A search over the strain along [001] under uniaxial stress for a chosen mean nearest-neighbour distance of HfTi2V3N6 (C2/m)

We determine, through calculations with r2SCAN in VASP 6.6.1, the strain along [001] under uniaxial stress at which the mean nearest-neighbour distance of HfTi2V3N6 (C2/m) equals 2.039 Å within 0.002 Å. Because the runs could be performed only at -2, -1, 0, +1 and +2 %, the search for the wanted value is restricted to these settings.

At 0 %, the initial run gives 2.063 Å. The value so far was too high. Because stretching a crystal usually moves its atoms apart, the next run used -2 %, which gave 2.039 Å. The value is therefore acceptable, and the search concludes after two runs in total.